At which strain along [100] under uniaxial stress does the minimum direct gap of W2TeS3 (Pmc2_1) reach 1.697 eV, within 0.005 eV? Calculations with HSE06@PBE in GPAW answer this. Before these calculations, all structures had been relaxed with PBE+D3(BJ). Runs are available only at -3.6, -2.4, -1.2 and 0 %.

A first calculation at 0 % yields 1.714 eV. With the extreme setting, the first result was too high. The search therefore continued on the one remaining side with -1.2 %, which gave 1.696 eV. The target of 1.697 eV is met within the tolerance, and the search is complete. Interpolation between the results gives about -1.13 % for exactly 1.697 eV.